Goal: the biaxial strain in the (001) plane at which the volume per atom of V2CoNiSi2 (P-4m2) reaches 13.55 Å³, within 0.01 Å³. Calculations with MACE-MPA-0 in MACE 0.3.16 answer this. Only the settings -1, -0.5, 0, +0.5 and +1 % are available for runs.

The first run, at +1 %, gives 13.79 Å³. So far the result is too high, and stretching a crystal usually gives it more volume. The search therefore moves to 0 %, giving 13.66 Å³. The last two runs, joined by a straight line, point to about -0.85 %. The nearest setting available is -1 %, which gives 13.54 Å³. The result meets the target of 13.55 Å³ within tolerance, and the search is complete.